The question is which of 12 crystals that contain selenium reaches a minimum direct gap of 1.36 eV, within 0.09 eV. Candidates are calculated one after another using PBE in CP2K. The mean atomic mass is already known for every candidate and is listed below.

```
candidate           mean atomic mass (u)
Pb2SeS (Pmn2_1)                   131.36
CdSe2 (Pa-3)                       90.12
K5LiSe3 (P-62m)                    48.82
Zr3HfSe8 (I-42m)                   90.33
Zn6Te2SeS3 (P3m1)                  68.55
ZrHf2TiSe8 (I-42m)                 93.99
MnCdSe2 (I-42d)                    81.32
SrTiSeO2 (Pmm2)                    49.29
Rb3TaSe4 (I-42m)                   94.15
CaZrSeO2 (P4/mmm)                  48.45
Ca4TeSe3 (Cm)                      65.60
HgPbSeS (Pmm2)                    129.71
```

Guide for the choice: in earlier results for crystals that contain selenium, mean atomic mass and minimum direct gap mostly move in opposite directions, a higher mean atomic mass with a smaller minimum direct gap. First candidate: SrTiSeO2, with a minimum direct gap of 1.21 eV. Since the value is too low, CaZrSeO2 is tried next for its lower mean atomic mass of 48.45 u. It gives 2.48 eV. The value lies above the target. A higher mean atomic mass is called for, and K5LiSe3, at 48.82 u, gives 1.37 eV. That matches the target of 1.36 eV within the tolerance. Search done after three runs.